**Search among films with (11-20) faces for a target ionisation energy**

Which of 8 films with (11-20) faces has an ionisation energy of 6.35 eV, within 0.03 eV? To answer this, vdW-DF-cx calculations in SIESTA 5.4.2 were run for one candidate at a time. The calculations used structures relaxed beforehand with r2SCAN.

The table below records the band gap of each candidate, taken from earlier calculations.

| candidate | crystal structure | film | band gap (eV) |
|---|---|---|---|
| GaBN2(11-20) | P3m1 | 4.3 Å | 1.463 |
| Al4SbAs2P(11-20) | P3m1 | 8.2 Å | 1.409 |
| Al2GaIn2As5(11-20) | R3m | 4.1 Å | 1.831 |
| MgZnSeS(11-20) | R3m | 4.0 Å | 3.370 |
| SiGeSn(11-20) | P3m1 | 8.3 Å, H-capped | 1.115 |
| InP(11-20) | wurtzite | 4.2 Å | 2.015 |
| GaInP2(11-20) | P3m1 | 4.0 Å | 1.878 |
| ScAl3N4(11-20) | P3m1 | 8.0 Å | 2.543 |

The search drew on earlier results for films with (11-20) faces, in which a larger band gap mostly coincided with a higher ionisation energy.

The search began with GaBN2(11-20), which gave 5.18 eV. Since the value fell short of the target, MgZnSeS(11-20) was chosen for its larger band gap of 3.370 eV. Its result was 6.33 eV. This was the crystal sought, and the search for 6.35 eV ended after two runs.